**A screen of crystals that contain cadmium by minimum direct gap**

Here the question is which of 10 crystals that contain cadmium gives a minimum direct gap of 1.044 eV. A deviation of 0.050 eV is allowed. The minimum direct gap is calculated candidate by candidate, using HSE06 in VASP. The crystal structures were relaxed beforehand with PBE.

The table lists the mean atomic mass of each candidate. These values are already known.

| candidate | mean atomic mass (u) |
|---|---|
| CdPbS2 (R-3m) | 96 |
| CdHg2S3 (P3m1) | 102 |
| CaCdCo4O8 (F-43m) | 37 |
| BeCdTeSe (P3m1) | 82 |
| Cd5TeSe4 (I-4m2) | 101 |
| ZnCd3Se4 (P-43m) | 90 |
| ZnCdO2 (P-4m2) | 52 |
| Be2Cd2HgSe5 (P3m1) | 84 |
| MgZnCd2S4 (Pmmm) | 55 |
| Cd7Te5Se2 (R3m) | 113 |

Earlier results for crystals that contain cadmium show a trend. Those with a higher mean atomic mass mostly have a smaller minimum direct gap. This guides the choice. ZnCdO2 is calculated first. The result is 1.409 eV. That is too high. So the next crystal should have a higher mean atomic mass. The choice is MgZnCd2S4, with a mean atomic mass of 55 u. It gives 1.401 eV. The value is too high. The next crystal, BeCdTeSe, has a higher mean atomic mass: 82 u. It gives 2.087 eV. BeCdTeSe shows the limits of the guide. Its result is further from the target. The mean atomic mass does not explain everything. The search goes on. To bring the value down toward the target, we try a higher mean atomic mass. Cd7Te5Se2, at 113 u, gives 1.072 eV. This is the crystal we were looking for.